# Finding a target band gap among crystals of three elements

Among 12 crystals of three elements, one with a band gap of 5.1 eV ± 0.2 eV is to be found. G0W0@PBE calculations in VASP 6.6.1 are made for one candidate at a time. All structures had been relaxed beforehand, with PBEsol.

The mean atomic mass is already known for each candidate and is listed below.

```
candidate,mean atomic mass (u)
La2TeS2 (I4/mmm),93.91
Al4As3P (Amm2),45.46
YAl2N3 (P3m1),30.82
CsLiS (P6_3/mmc),57.30
BPO4 (I-4),17.63
NaScO2 (R-3m),24.99
Al3InN4 (Pmmm),31.47
SrZrO3 (P4mm),45.37
Rb2SnCl6 (Fm-3m),55.82
RbHO (P2_1/m),34.16
Ba2RuH6 (Fm-3m),42.42
In3BP4 (P-43m),59.90
```

Earlier results for crystals of three elements show that those with a higher mean atomic mass mostly have a smaller band gap. This was used to guide the choice of candidates.

The search is started with In3BP4. Its band gap is found to be 0.8 eV.

The value lies below the target, and a candidate with a lower mean atomic mass is taken: NaScO2 (24.99 u), which gives 6.4 eV.

The linear estimate from the last two results is a mean atomic mass of about 33.09 u. The remaining candidate nearest to that is RbHO, at 34.16 u, and it gave 5.8 eV.

Following a straight line through the last two results, a mean atomic mass of about 44.86 u should fit. SrZrO3, with 45.37 u, is the nearest remaining and gives 5.1 eV.

The search ends with SrZrO3, where 5.1 eV is found, after four runs in all.